**Finding a chosen bulk modulus in one of the crystals of four elements**

Candidates: 14 crystals of four elements. Wanted: a bulk modulus of 160.78 GPa, tolerance 2.00 GPa. The bulk modulus is computed candidate by candidate with PET-OMat-S+D3(BJ) in UPET. For each candidate, the volume per atom is already known from earlier calculations. The values are:

| candidate | structure | volume per atom (Å³) |
|---|---|---|
| Zn10Te3SeS6 | P1 | 22.12 |
| LuCuBiI | P3m1 | 29.25 |
| LiInBi8Te14 | P2/m | 32.25 |
| NbSeSBr2 | P-1 | 24.60 |
| Ga5SbAsP3 | P1 | 22.19 |
| MgZn4Se4S | R3m | 22.61 |
| MgCdPb2P4 | I-4 | 26.38 |
| TiSnSe2S2 | P3m1 | 22.17 |
| Al3GaIn2P6 | Cm | 21.85 |
| Zr2Pt2SiGe | R3m | 18.97 |
| Ga2CdSnAs4 | I-42m | 25.56 |
| PtSnSe2S2 | Pm | 21.11 |
| Al2Ga4Sb3As3 | P3m1 | 25.75 |
| ZnInCuSe3 | Cm | 23.77 |

The search relies on earlier results for crystals of four elements. In these, the bulk modulus is mostly lower where the volume per atom is larger.

First: Zn10Te3SeS6. Result: 64.10 GPa.

The value is too low, so the search moves to a smaller volume per atom. Zr2Pt2SiGe has 18.97 Å³, and its result is 161.08 GPa.

This crystal fits. The search is complete after two runs.